The question is which share of Al replaced by Ga gives RbKAl2H8 (Cmmm) a volume per atom of 12.078 Å³, allowing 0.004 Å³. It is settled by PBEsol calculations in GPAW. The data cover the settings 0, 25, 50, 75 and 100 % and no others.

The search begins at 50 %, with a result of 11.921 Å³. The result falls short of the target. To find the direction, a second run follows at 100 % and yields 12.088 Å³. With the target bracketed by 50 % and 100 %, a run at 75 % follows and yields 12.077 Å³. Here the result is close enough to 12.078 Å³ to fall within the tolerance, which ends the search. By interpolation, the setting for exactly 12.078 Å³ is about 77.3 %.